Which of 10 crystals that contain carbon had an electron–phonon coupling constant of 0.29, within 0.01? The electron–phonon coupling constant was calculated for one candidate at a time with PBEsol in the unnamed code.

Earlier calculations had already given the Drude plasma energy of each candidate, as listed below.

```
candidate        Drude plasma energy (eV)
Sc2C (R-3m)                         2.327
ZrWC2 (P-6m2)                       3.477
Ti3C2N (I4/mmm)                     5.239
TiNbC2 (P4/mmm)                     5.932
VWPC (R3m)                          4.095
Hf2CO (R-3m)                        6.047
HfTi2C2N (I4mm)                     5.032
NbVCO (P3m1)                        3.509
WC (WC type)                        3.315
Hf3CN2 (Immm)                       7.225
```

Among crystals that contain carbon, a higher Drude plasma energy had mostly gone together with a larger electron–phonon coupling constant in earlier results. The search made use of this.

Hf3CN2 was calculated first. Its electron–phonon coupling constant came to 0.50. That was too high, so the next candidate had a lower Drude plasma energy: HfTi2C2N, with 5.032 eV. It gave 0.45. Too high, and the search moved to a lower Drude plasma energy, choosing ZrWC2 (3.477 eV), which gave 0.29. This was the crystal in question, since its value lay within the tolerance of the target.